What biaxial strain in the (11-20) plane brings the strain normal to the plane of Zn3TeSeS (P3m1) to a target value

The question is at which biaxial strain in the (11-20) plane the strain normal to the plane of Zn3TeSeS (P3m1) reaches 3.0 %, within 0.3 %. I answered it with calculations using Stillinger-Weber in LAMMPS 22 Jul 2025. The available runs are at -3, -1.5, +1.5 and +3 %, and computing at any other setting was not possible.

The first run, at +1.5 %, gives -1.2 %. The value so far is too low. Since a crystal that is stretched in a plane usually gets thinner across it, the next setting to try is -3 %, which gave 3.0 %. That is within tolerance of the target, so the search stops here.